Which pressure brings the density of Sr2HfSnO6 (P4/mmm) to 6.84 g/cm³? We accept results within 0.01 g/cm³. Each run is done with the chgnet package at the CHGNet 0.3.0 level. Runs can be done at 0, 1.5, 3 and 4.5 GPa and nowhere else. Any answer has to come from one of these settings.

At 0 GPa, the first calculation gives 6.70 g/cm³.

So far the result is too low. From physics, pressure raises the density. The next setting is chosen on the side this points to. 3 GPa gives 6.84 g/cm³. That is close enough to 6.84 g/cm³. We stop after two runs.